The goal is a substitution energy of 2.393 eV, within 0.100 eV, among 12 sulfur-doped crystals that contain bromine. Each candidate is calculated in turn, using PET-OMat-S+D3(BJ) in UPET. Below, each candidate is listed with its change in volume per atom from earlier calculations.

```
candidate,crystal structure,defect,change in volume (%)
MgCdI2Br2,Pmm2,"S-doped, cell of 24 atoms",-2.95
ZrHfBr8,P2,"S-doped, cell of 40 atoms",-0.22
SnPb2I4Br2,P3m1,"S-doped, cell of 36 atoms",-1.69
Ti2BrN2Cl,R3m,"S-doped, cell of 24 atoms",-0.84
SiPBr,Ima2,"S-doped, cell of 30 atoms",-1.61
BiSbSe2Br2,P2_1/m,"S-doped, cell of 24 atoms",-0.96
CsK3Br4,Im-3m,"S-doped, cell of 32 atoms",-0.50
PbBrF,P4/nmm,"S-doped, cell of 24 atoms",-0.86
MgBr2,CdI2 type,"S-doped, −0.5% biaxial strain in the (0001) plane, cell of 27 atoms",-0.83
RbKIBr,P4/mmm,"S-doped, cell of 32 atoms",-2.14
Rb3BrCl2,P-6m2,"S-doped, cell of 24 atoms",-0.59
CdHgBr4,P-4m2,"S-doped, +0.75% biaxial strain in the (001) plane, cell of 24 atoms",-2.70
```

Guiding the search is a trend seen earlier in sulfur-doped crystals that contain bromine, whose members with a larger change in volume per atom mostly show a higher substitution energy.

1. We start with S-doped Rb3BrCl2, which gives 2.919 eV.
2. The value lies above the target. Next is S-doped BiSbSe2Br2, whose change in volume per atom of -0.96 % is smaller, and it gives -0.182 eV.
3. Since the result falls short, the next pick has a larger change in volume per atom: S-doped MgBr2 at -0.83 %, yielding 2.345 eV.

This crystal is the one sought, so the search ends after three runs.